Here we search for the biaxial strain in the (001) plane that brings the strain normal to the plane of In3Ag3Bi2 (Pm) to 1.586 % within 0.400 %, using r2SCAN in VASP. The available settings are -2, -1, +1 and +2 %, and no others can be used for a run.

We begin with -2 %, which gives 3.514 %.

So far the result is too high. We know that a crystal that is stretched in a plane usually gets thinner across it, and this tells us which side to move to. The next setting is +1 %, and it gives -1.573 %.

A straight line through the last two runs reaches the target at about -0.9 %. The nearest setting available is -1 %, and it gives 1.734 %.

With this, we are within the tolerance of the target, and no further runs are needed.